### Finding a specified band gap among crystals of four elements

Aim of this experiment: find, among 8 crystals of four elements, one with a band gap of 0.9 eV (tolerance 0.1 eV). Method: r2SCAN+rVV10 in VASP, one candidate after the other. All structures come from a preceding relaxation carried out with PBEsol. The table below lists the mean atomic mass of each candidate, which is already known.

| candidate | structure | mean atomic mass (u) |
|---|---|---|
| LiHC2O2 | P-1 | 10.7 |
| GaIn5Sb3P3 | Pm | 91.8 |
| NiCuAuSn | F-43m | 109.5 |
| Nd2CrFeO6 | P4/mmm | 49.2 |
| Ba2ScTaO6 | Pmm2 | 59.7 |
| Sr2Ca2SiGe | Pmn2_1 | 59.4 |
| InTlAsBr | Fmmm | 118.5 |
| SiGeSn2O8 | I-4 | 38.8 |

Previous results for crystals of four elements suggest a rule we can use here: a higher mean atomic mass mostly comes with a smaller band gap. We pick candidates accordingly.

The first calculation, for LiHC2O2, gives 3.6 eV.

The value exceeds the target. A candidate with a higher mean atomic mass is GaIn5Sb3P3 (91.8 u), and its result is 0.0 eV.

From a linear estimate through the two most recent results, the target should lie at a mean atomic mass of about 71.5 u. The next candidate is Ba2ScTaO6, with 59.7 u, and it gives 1.6 eV.

After three runs, the search comes to an end without finding the crystal. With a target of 0.9 eV, the results and the guiding rule narrow the mean atomic mass to the range from 59.7 u to 91.8 u. None of the candidates not yet computed lies inside it. The result closest to the target was that of Ba2ScTaO6, at 1.6 eV.